# Selecting one of the crystals of space group Cm by its density

Among 13 crystals of space group Cm, we seek one whose density is 4.74 g/cm³, to within 0.20 g/cm³. Each candidate is calculated in turn with PBE, using SIESTA.

We have at our disposal the mean atomic mass of each candidate, listed in the table below.

```
candidate      mean atomic mass (u)
Mg5Zn3TeSeS6                     45
BaSr3Pb4                        154
Al2AsP                           40
ZrSi5SnC5                        34
Si6GeSn5                         70
CoNi6PdSi4Ge4                    58
Al2GaIn3As3P3                    65
Si3Ge2SnC2                       47
InB2AsN2                         40
AlGa4InAs6                       73
In4SbAs2P                        95
Zr3HfC2N2                        63
Si2GeSnC2                        45
```

For crystals of space group Cm, earlier results indicate that the density is mostly higher where the mean atomic mass is higher. The choice of candidate is guided accordingly.

1. We begin with BaSr3Pb4, for which the calculation gives 6.59 g/cm³.
2. The result exceeds the target. We therefore turn to In4SbAs2P, whose mean atomic mass is lower at 95 u, and obtain 5.12 g/cm³.
3. From a linear estimate based on the last two results, the target should lie at a mean atomic mass of about 80 u. The nearest candidate left is AlGa4InAs6 (73 u), which gives 4.82 g/cm³.

This meets the requirement, and the search is complete after three runs.